The aim is to find the biaxial strain in the (001) plane at which ZrHfO4 (P-4m2) has a band gap of 4.31 eV within 0.02 eV, using PBE calculations in FLEUR. Runs are available only at -1, 0, +1 and +2 %.

We begin at +1 % and obtain 4.06 eV.

Since the result lies below the target and the direction of change is not yet known, a second run follows at +2 %: 3.87 eV.

A straight line through the last two runs reaches the target at about −0.3 %. The nearest available setting, 0 %, gives 4.25 eV.

The step helped but did not suffice. At −1 %, further along, the result is 4.32 eV.

This meets the target of 4.31 eV within the allowed deviation. No further runs are needed.

Linear interpolation between the runs places the exact value of 4.31 eV at about −0.86 %.

The table below lists all runs described above in the order in which they were made.

| strain (%) | band gap (eV) |
|---|---|
| 1 | 4.06 |
| 2 | 3.87 |
| 0 | 4.25 |
| −1 | 4.32 |